Calculations with r2SCAN in the unnamed code are used to find the pressure at which Na2Au2TeSe (P4mm) attains a mean nearest-neighbour distance of 2.9202 Å, to within 0.0010 Å. Calculations are available only at the settings 0, 0.5, 1 and 1.5 GPa.

The first run, at 0 GPa, gives 2.9297 Å. The value obtained so far is too high. Since pressure usually brings the atoms closer together, the next run uses 1 GPa, which gives 2.9108 Å. The last two runs, joined by a straight line, point to roughly 0.50 GPa. At 0.5 GPa, the closest setting that can be used, the result is 2.9198 Å. The result therefore matches the target of 2.9202 Å within the tolerance, and no further runs are needed.

In the order in which they were performed, the runs are as follows.

\begin{tabular}{lr}
\hline
pressure (GPa) & mean nearest-neighbour distance (Å) \\
\hline
0 & 2.9297 \\
1 & 2.9108 \\
0.5 & 2.9198 \\
\hline
\end{tabular}